I now ask what strain along [100] under uniaxial stress brings the volume per atom of BaCaTi2O6 (Imm2) to 12.754 Å³, allowing a tolerance of 0.010 Å³. To find out, I carried out a series of PBE calculations in CP2K. Calculations are available only at the following settings: -3, -2, -1 and 0 %.

A first calculation at −1 % yields 12.848 Å³.

The value so far is too high. Since stretching a crystal usually gives it more volume, I move to −3 %, which gives 12.661 Å³.

A straight line through the last two runs reaches the target at about −2.0 %. The nearest available setting is −2 %, and there I obtain 12.750 Å³.

That is close enough to 12.754 Å³, and the search is complete.